At which pressure does the lattice parameter a of AlInSbP (Pmm2) come to 4.134 Å, within 0.002 Å? This is determined with PET-MAD-S 1.6 in UPET 0.3.1. Calculations are available for 0, 0.5, 1 and 2 GPa only.

At 0 GPa, the first run yields 4.181 Å. It is known that pressure usually shortens the lattice parameters. As the current value is too high, 1 GPa is run next and gives 4.156 Å. A linear estimate from the last two runs places the target at about 1.88 GPa, so the nearest available setting, 2 GPa, is used. It gives 4.133 Å. With this, the tolerance is satisfied. In total, three runs were made.